Using rev-vdW-DF2 in VASP, we look for the strain along [001] under uniaxial stress at which CrSBr (Pmmn) has a transverse strain of 0.09 %, give or take 0.02 %. Only the settings -1.6, -0.8, +0.8 and +1.6 % can be used for runs.

A first run at −1.6 % yields 0.16 %.

So far the result is too high, and a crystal that is stretched in one direction usually shrinks across it. The search therefore moves to −0.8 %, on the side that corrects this, and obtains 0.08 %. The result is within the tolerance, which ends the search.